The aim is to find the share of Ni replaced by Ag at which MgNiSb (half-Heusler) has a transverse speed of sound of 2.8 km/s, within 0.1 km/s. Method: PET-OMAD-S in UPET. Calculations can be done at 0, 25, 50, 75 and 100 % and at no other setting.

The first run, at 25 %, gives 2.5 km/s. Too low. One point gives no direction, so the next run is at 0 %, with 2.8 km/s. This is within the tolerance of the target, so the search ends.